This page tracks a search for the biaxial strain in the (001) plane that brings the density of LuH2 (fluorite) to 9.345 g/cm³ within 0.010 g/cm³, with each run done in SIESTA at the vdW-DF-cx level. Runs are only possible at the following settings: 0, +0.75, +1.5 and +2.25 %.

A first run at 0 % comes out at 9.578 g/cm³. Our current value is too high. Physics points the way here: stretching a crystal usually lowers its density. Following that, we moved to +1.5 % and obtained 9.422 g/cm³. A straight line through the last two runs reaches the target at about +2.24 %. The nearest available setting is +2.25 %, and it gives 9.342 g/cm³. That does it: +2.25 % gives 9.342 g/cm³, within the tolerance of the target, after three runs altogether.